Question: which of 14 films that contain tin has a surface energy of 1.13 J/m², within 0.06 J/m²? Method: LDA in SIESTA, one candidate per run.

Earlier calculations give the mean nearest-neighbour distance of each candidate. They are listed below.

| candidate | crystal structure | film | mean nearest-neighbour distance (Å) |
|---|---|---|---|
| Cu2AuSn3(110) | C2/m | 8.2 Å | 2.590 |
| Sc2Ni2Sn(100) | P4/mbm | 10.5 Å | 2.527 |
| GeSn2C(11-20) | R3m | 3.9 Å | 2.217 |
| SnPbTeSe(100) | P4/nmm | 8.8 Å | 2.907 |
| GeSnSb2(11-20) | R3m | 9.7 Å | 2.730 |
| Cd2SnO4(010) | Pbam | 14.9 Å | 2.113 |
| CuSn(10-10) | NiAs type | 3.6 Å | 2.515 |
| MgSnCS(11-20) | R3m | 3.8 Å | 2.140 |
| GeSnTeSe(11-20) | R3m | 8.3 Å | 2.700 |
| Ni3Sn(0001) | P6_3/mmc | 6.3 Å | 2.496 |
| Zn2Ni3Sn2(001) | C2/m | 14.1 Å | 2.412 |
| CdSnAs2(11-20) | R-3m | 6.0 Å | 2.683 |
| SnPb2TeSe2(110) | I4/mmm | 12.2 Å | 2.908 |
| ZnSnN2(11-20) | P-6m2 | 5.4 Å | 2.053 |

Among films that contain tin, those with a larger mean nearest-neighbour distance mostly have a lower surface energy. The search uses this as a guide. SnPbTeSe(100) is calculated first. It gives 0.44 J/m². The value falls short. Moving to a smaller mean nearest-neighbour distance, the next candidate is Cu2AuSn3(110) (2.590 Å). It gives 1.16 J/m². This crystal is the match. The search took two runs.